The question here is the biaxial strain in the (100) plane at which the mean nearest-neighbour distance of Li2SiO3 (Cmc2_1) comes to 1.710 Å, within 0.001 Å. It is answered by calculations with LDA in SIESTA. Calculations can be done at -2.4, -1.6, -0.8 and 0 % and at no other setting.

A first calculation at 0 % yields 1.712 Å. It is known that stretching a crystal usually moves its atoms apart. With the current value too high, the search continues at −1.6 %, which yields 1.707 Å.

By a linear estimate from the last two runs, the target lies at about −0.64 %. The next run is at −0.8 %, the nearest available setting, and gives 1.710 Å. With this value the target of 1.710 Å is met, and no further run is needed.